## Finding the share of As replaced by Sb that gives a target mean nearest-neighbour distance for Al5GaAs6 (Pmm2)

Calculations with r2SCAN in VASP were used to find the share of As replaced by Sb at which the mean nearest-neighbour distance of Al5GaAs6 (Pmm2) is 2.60 Å, within 0.01 Å. The setting can only take the values 0, 33.3, 66.7, 83.3 and 100 %.

A first run at 100 % yields 2.67 Å. Result of the first run is too high, and it was taken at the outermost setting. The search therefore continues on the only side left, with 83.3 %, giving 2.60 Å. That is within the tolerance of the target, so the search stops here after two runs.